For ZrC (rock salt), the share of Zr replaced by Ta is sought at which the Debye temperature equals 519.98 K within 8.00 K. The search uses PET-OMAD-S as implemented in UPET 0.3.1. Only the settings 0, 25, 50, 75 and 100 % are available for these runs.

A first calculation at 100 % returns 488.35 K.

The first run was made at one end of the range of settings, and its value came out too low. Only settings on one side of it therefore remain, so 75 % was run next, giving 523.07 K.

This falls within tolerance, so the search is complete after two runs.